We look among 14 crystals of three elements for one whose Debye temperature is 190.4 K, to within 10.0 K. Each candidate is calculated separately with r2SCAN+SOC in the unnamed plane-wave code. Earlier calculations give the volume per atom for each candidate, as follows.

| candidate | structure | volume per atom (Å³) |
|---|---|---|
| AlIn2Sb3 | P-3m1 | 26.648 |
| Cs2SnBr6 | Fm-3m | 36.822 |
| TaRuSb | half-Heusler | 19.413 |
| ZnHg2Te3 | C2 | 30.775 |
| Ga3In2Sb5 | C2 | 31.261 |
| PdMoSi2 | P4/mmm | 13.903 |
| Sr3BiAs | Pm-3m | 40.247 |
| Cs2SnCl6 | Fm-3m | 31.988 |
| NbRuSb | half-Heusler | 19.495 |
| Y2Al5In | I4/mmm | 20.007 |
| Ga7Sb3As4 | R3 | 25.191 |
| GaIn3N4 | Pm | 14.453 |
| Ga7Sb3P4 | R3 | 23.536 |
| In4PN3 | P-43m | 17.821 |

In earlier results for crystals of three elements, volume per atom and Debye temperature mostly move in opposite directions: a larger volume per atom, a lower Debye temperature. That tells us where to look.

The first crystal calculated is Ga7Sb3P4. Result: 352.6 K. The result is above the target, so we move to a larger volume per atom. Cs2SnBr6 has 36.822 Å³ and gives 120.4 K. On a straight line through the last two points, the target needs a volume per atom of roughly 32.817 Å³. Nearest among those left: Cs2SnCl6, at 31.988 Å³. It gives 143.3 K. Too low. So next a crystal with a smaller volume per atom: AlIn2Sb3, whose volume per atom is 26.648 Å³. It gives 185.8 K. That settles it. This crystal is the one looked for.